### Finding a crystal with a given change in volume per atom among iron-doped crystals

The question was which of 10 iron-doped crystals came to a change in volume per atom of -0.69 %, within 0.06 %. Candidates were calculated one after the other with EAM in LAMMPS. Known from previous calculations, the distance to the site's neighbours of the candidates was as follows.

| candidate | crystal structure | defect | mean distance to neighbours (Å) |
|---|---|---|---|
| CoNi2 | I4/mmm | Fe-doped, cell of 27 atoms | 2.50 |
| AlPt3 | Cu3Au type | Fe-doped, cell of 32 atoms | 2.72 |
| Zr2Ni | I4/mcm | Fe-doped, cell of 24 atoms | 2.71 |
| Ti | hcp | Fe-doped, cell of 36 atoms | 2.88 |
| CoCuAg | P3m1 | Fe-doped, cell of 27 atoms | 2.67 |
| Au | fcc | Fe-doped, cell of 27 atoms | 2.83 |
| Mo | bcc | Fe-doped, cell of 32 atoms | 2.69 |
| Ta2Ni | I4/mcm | Fe-doped, cell of 24 atoms | 2.59 |
| AlCu | R-3m | Fe-doped, cell of 32 atoms | 2.68 |
| ZrCo2 | cubic Laves | Fe-doped, cell of 24 atoms | 2.44 |

Among iron-doped crystals, a larger distance to the site's neighbours had mostly gone with a smaller change in volume per atom in earlier results. The search was steered by this. Started with Fe-doped Au, which gave -1.35 %. Too low, so a crystal with a smaller distance to the site's neighbours was taken next: Fe-doped Mo (distance to the site's neighbours 2.69 Å). It gave -0.67 %. Its result lay within the tolerance, so this was the crystal looked for. The search ended after two runs.